Target for V2O3 (R-3c): Sommerfeld coefficient of 14.871 mJ/(K²·mol of atoms), tolerance 0.080 mJ/(K²·mol of atoms). The setting varied is strain along [11-20] under uniaxial stress. Calculations use PBEsol+DMFT in w2dynamics 1.1.5 on the bands of Quantum ESPRESSO 7.5. The crystal structures used here had been relaxed with r2SCAN. DMFT describes the paramagnet at 600 K. We can compute at 0, +1, +2 and +3 %, and at no setting in between.

The first calculation, at 0 %, returns 16.066 mJ/(K²·mol of atoms).

Run one sat at the edge of the available settings and came out too high. With one side left to search, +1 % is next. Result: 15.272 mJ/(K²·mol of atoms).

Moving further in the same direction, to +3 %: 14.680 mJ/(K²·mol of atoms).

The last two runs put the target at about +2.4 % on a straight line. The closest setting, +2 %, gives 15.073 mJ/(K²·mol of atoms).

Between +2 % and +3 % there is no further setting, and neither hits 14.871 mJ/(K²·mol of atoms) within tolerance. Best result: +3 %, at 14.680 mJ/(K²·mol of atoms). Interpolating linearly between the two gives about +2.5 % for the target.

For reference, the full sequence of runs is collected in the following table.

```
strain (%)  Sommerfeld coefficient γ (mJ/(K²·mol of atoms))
0                                                    16.066
1                                                    15.272
3                                                    14.680
2                                                    15.073
```